Aim: among 12 crystals that contain manganese, find one with a maximum atomic spin moment of 3.0 μB, within 0.1 μB. Candidates are calculated one by one with PBE in VASP.

From earlier calculations, the candidates have the following volumes per atom:

| candidate | structure | volume per atom (Å³) |
|---|---|---|
| Mn5CuSb2 | I4/mcm | 15.47 |
| Ti3Mn12Sn | Cm | 12.51 |
| YMnB3C | Pbam | 9.21 |
| Li2MnSn | Heusler | 16.61 |
| LaMn4Cu | Amm2 | 16.95 |
| MnGe4Te3Se2 | I4mm | 25.10 |
| MnCdS2 | P3m1 | 24.10 |
| La2Mn3CuGe4 | P-4m2 | 18.96 |
| Li8MgMn3Ir4 | P-42m | 13.70 |
| Ca2Mn6As5 | I4/mmm | 17.14 |
| Ti3Nb2Mn7 | P-3m1 | 13.47 |
| Mn2RhC2 | Cmcm | 9.89 |

For crystals that contain manganese, earlier results suggest that the maximum atomic spin moment is mostly larger where the volume per atom is larger, so the choice follows the volume per atom.

The search starts with MnCdS2, which gives 4.4 μB. This is too high. The next candidate should have a smaller volume per atom. Ca2Mn6As5, at 17.14 Å³, gives 2.2 μB. Linear estimate: a volume per atom of about 19.67 Å³. Nearest remaining candidate La2Mn3CuGe4 (18.96 Å³), result 3.2 μB. Outcome: none. By the search rule and the results so far, the volume per atom should lie between 17.14 Å³ and 18.96 Å³. No remaining candidate has a volume per atom in that interval. The nearest value came from La2Mn3CuGe4 (3.2 μB).